Selecting one of the crystals of four elements by its effective hole mass

Which of 14 crystals of four elements has an effective hole mass of 1.2 mₑ, within 0.1 mₑ? We calculate the effective hole mass with PBEsol in GPAW, one candidate at a time. These calculations start from structures relaxed with PBE. From earlier calculations, the band gap of each candidate is known:

| candidate | structure | band gap (eV) |
|---|---|---|
| MgZnCd2Te4 | Aem2 | 1.0 |
| Cd6TeSe2S3 | P31m | 0.4 |
| Mg4SiGeO8 | P3m1 | 3.7 |
| Mg2TiSiO6 | R3 | 3.4 |
| GeSn2Te2Se | P3m1 | 0.4 |
| ZrCdB2O6 | R-3 | 3.7 |
| WMoPb4O10 | Cm | 2.9 |
| YAlGaN3 | Cm | 2.3 |
| Mg2ZnCdTe4 | P1 | 1.2 |
| Al7InAs3P5 | Cm | 1.4 |
| Sr2PtSO6 | I4/m | 1.3 |
| ScAl2Ga2N5 | P1 | 1.8 |
| AlInCu2Se4 | P-3m1 | 0.4 |
| CaTi2PbO6 | P4mm | 1.7 |

For crystals of four elements, a larger band gap mostly means a larger effective hole mass. We use this to choose the next candidate.

We calculate ScAl2Ga2N5 first. It gives 0.6 mₑ. The result is below the target. Next: a crystal with a larger band gap, namely YAlGaN3 (2.3 eV). Result: 1.2 mₑ. So the search ends with this crystal, close enough to 1.2 mₑ.